At which biaxial strain in the (001) plane does the density of K2NaGaAs2 (Ibam) reach 3.438 g/cm³, within 0.007 g/cm³? Calculations with PBEsol in VASP 6.6.1 are used to find out. The available settings are limited to -3, -2, -1 and 0 %.

At 0 %, the first result is 3.289 g/cm³. −1 % comes next, because the value is too low and stretching a crystal usually lowers its density. This run gives 3.338 g/cm³. The last two runs, joined by a straight line, suggest about −3.0 %. At −3 %, the nearest setting on offer, the result is 3.439 g/cm³. This result is within tolerance, and the search is done.

For reference, the runs described so far are collected below in the order in which they were made.

```
strain (%)  density (g/cm³)
0                     3.289
−1                    3.338
−3                    3.439
```